**A search of crystals of three elements for a target effective hole mass**

Our question is which of 11 crystals of three elements has an effective hole mass equal to 1.18 mₑ, within a tolerance of 0.08 mₑ. We answer it by calculating one candidate at a time, with revTPSS in VASP.

The following table gives the band gap for every candidate. These values were obtained in earlier calculations.

| candidate | band gap (eV) |
|---|---|
| TiSi3O8 (C2/m) | 1.795 |
| ZrCdN2 (R-3m) | 1.703 |
| CaZn2N2 (P-3m1) | 0.645 |
| CsMgBi (P4/nmm) | 0.666 |
| NaCrO2 (C2/m) | 1.961 |
| SnSiO4 (Pmmm) | 1.657 |
| HfGeO4 (R-3m) | 1.544 |
| ZrTi3O8 (Immm) | 2.033 |
| TaNbN2 (C2) | 0.452 |
| VAg3O4 (C2/c) | 0.741 |
| LuNbO4 (P-4m2) | 1.470 |

Among crystals of three elements, a larger band gap has mostly gone together with a larger effective hole mass in earlier results. This helps us decide which candidate to try next.

The first candidate is ZrTi3O8, with a calculated effective hole mass of 2.24 mₑ. The result lies above the target. We therefore turn to LuNbO4, which has a smaller band gap of 1.470 eV, and obtain 1.24 mₑ. Its value matches the target of 1.18 mₑ within the tolerance, so this crystal is the one we sought.